**Tuning the mean nearest-neighbour distance of InBSbN (P3m1) through the biaxial strain in the (11-20) plane**

In this exercise we ask at which biaxial strain in the (11-20) plane the mean nearest-neighbour distance of InBSbN (P3m1) reaches 1.8879 Å, within 0.0006 Å. We answer the question with PBEsol calculations in VASP 6.6.1. You are limited to the settings -0.75, 0, +0.75 and +1.5 %, and no runs can be made at values in between.

As a starting point we take 0 %, and the result is 1.8933 Å.

Our current result is too high, and we know that stretching a crystal usually moves its atoms apart. This tells us which side of the range to search, and the next run, with −0.75 %, gives 1.8881 Å. This meets the target of 1.8879 Å within the tolerance, and the search is complete.